Using PET-OMat-S in UPET 0.3.1, I calculate the elastic constant C12 of one candidate at a time until one of 10 crystals that contain gold reaches 45.23 GPa, within 4.00 GPa. From earlier calculations I already know the volume per atom of each candidate:

```
candidate	volume per atom (Å³)
Cs2InAuI6 (P4/mmm)	43.2
VAu3 (Cu3Au type)	17.5
ZnNiAuRh (F-43m)	14.1
InCuAuSb (P3m1)	21.2
Zn4CdFeAu2 (R-3m)	15.9
YAuS2 (P3m1)	24.7
InAuPdSb (P3m1)	22.2
Mn3Au2PtSb3 (P3m1)	21.7
Zn2AuPtGe2 (R3m)	18.8
Ni2AuSn (Heusler)	14.8
```

Earlier results for crystals that contain gold show that those with a larger volume per atom mostly have a lower elastic constant C12. I use this to guide my choice.

1. I start with VAu3, whose elastic constant C12 comes out as 116.25 GPa.
2. Too high, so the next candidate should have a larger volume per atom. I pick YAuS2, with 24.7 Å³, which gives 52.65 GPa.
3. To bring the value down, I go to a crystal with a larger volume per atom: Cs2InAuI6 (43.2 Å³). It gives 11.43 GPa.

The search ends without a match. The rule that guided it, together with the results so far, places the wanted volume per atom between 24.7 Å³ and 43.2 Å³, and I have no untried candidate in that interval. Of the crystals I computed, YAuS2 came closest at 52.65 GPa.